# Maximum zone-centre phonon frequency without LO shift across crystals that contain oxygen: finding a match to the target

Here 14 crystals that contain oxygen are screened for a maximum zone-centre phonon frequency without LO shift of 787.21 cm⁻¹, with a tolerance of 30.00 cm⁻¹, by calculating one candidate after the other with PBE+D3(BJ)-ATM in the unnamed code.

Here are the values of mean nearest-neighbour distance for the candidates, all from earlier calculations:

| candidate | structure | mean nearest-neighbour distance (Å) |
|---|---|---|
| BaSnO3 | cubic perovskite | 2.2482 |
| Y2O3 | P-3m1 | 2.2691 |
| TiO2 | P4_2/mnm | 1.9522 |
| As2O3 | P-3m1 | 2.1380 |
| AlPO4 | I-4 | 1.5765 |
| GeO2 | rutile | 1.8948 |
| Ba2ZrSnO6 | P4/mmm | 2.2521 |
| Sb2O3 | P-3m1 | 2.2732 |
| AlGaIn2O6 | P-6m2 | 1.9736 |
| BPO4 | I-4 | 1.4831 |
| KSrCO3F | P-6m2 | 1.8355 |
| La2O3 | P-3m1 | 2.4319 |
| GaPO4 | I-4 | 1.5981 |
| SiO2 | P3_121 | 1.6236 |

For crystals that contain oxygen, earlier results show that the maximum zone-centre phonon frequency without LO shift is mostly lower where the mean nearest-neighbour distance is larger, so the search follows that trend.

First up is Ba2ZrSnO6, with a result of 697.12 cm⁻¹. The result is too low, so a crystal whose mean nearest-neighbour distance is smaller comes next. That is BaSnO3 (2.2482 Å), which gives 592.65 cm⁻¹. For BaSnO3 the value went the wrong way despite the rule of thumb, which shows that the mean nearest-neighbour distance alone does not decide the outcome. Even so, the search goes on. As the result lies below the target, the search continues with AlGaIn2O6, where the mean nearest-neighbour distance is smaller at 1.9736 Å, and obtains 709.84 cm⁻¹. Following a linear estimate based on the last two results, a mean nearest-neighbour distance near 1.7923 Å should hit the target. Among the candidates left, KSrCO3F (1.8355 Å) is nearest and gives 1405.61 cm⁻¹. From a straight line through the last two points, the target should lie at a mean nearest-neighbour distance of around 1.9582 Å. TiO2, at 1.9522 Å, is the closest of those left and gives 789.54 cm⁻¹. Since this meets the target value 787.21 cm⁻¹, the search is finished.